### Finding a crystal with a set formation energy among crystals that contain sodium

Task: among 11 crystals that contain sodium, find one with a formation energy of −0.75 eV/atom ± 0.10 eV/atom. Each candidate is calculated separately with LDA in VASP 6.6.1. For every candidate, the volume per atom is already available from previous calculations and is listed below.

\begin{tabular}{lr}
\hline
candidate & volume per atom (Å³) \\
\hline
NaBiSeS (I4\_1md) & 23.640 \\
NaSrSn2O6 (Cmmm) & 12.749 \\
BaNaZrBiO6 (F-43m) & 14.071 \\
NaBiSe2 (I4\_1/amd) & 25.063 \\
Na2ICl (R-3m) & 25.456 \\
NaAu3S2 (Fd-3m) & 19.293 \\
RbNaPb2F6 (P4/mmm) & 19.083 \\
NaAg2PS4 (P-42\_1m) & 21.280 \\
Na3Pb2 (C2/m) & 28.566 \\
Cs4Ba3Na5 (Amm2) & 55.431 \\
Na2TaNbO6 (Amm2) & 15.939 \\
\hline
\end{tabular}

Guide for the choice: in earlier results for crystals that contain sodium, the formation energy was mostly higher where the volume per atom was larger. BaNaZrBiO6 comes first and gives −2.55 eV/atom. The value falls short of the target, so the next candidate has a larger volume per atom. Na3Pb2, at 28.566 Å³, gives −0.15 eV/atom. A straight line through the last two results puts the target at a volume per atom of about 24.942 Å³. Nearest among the rest is NaBiSe2 (25.063 Å³), which gives −0.70 eV/atom. It meets the target −0.75 eV/atom, and the search ends with this crystal.